Suppose we need the lattice parameter a of HfFe2 (cubic Laves) to be 7.0061 Å, to within 0.0020 Å. At which share of Hf replaced by Ta does that happen? Calculations with MACE-MPA-0 in MACE can tell us. Before you choose, check which settings are available. The calculations exist only for 0, 6.25, 12.5 and 25 %.

As a first run, we take 6.25 %. This gives 6.9970 Å. That is too low. With only one run, we do not yet know which way to go, so a second run is made at 0 %. It gives 7.0062 Å. With 7.0062 Å at 0 %, we have reached the target. The search took two runs.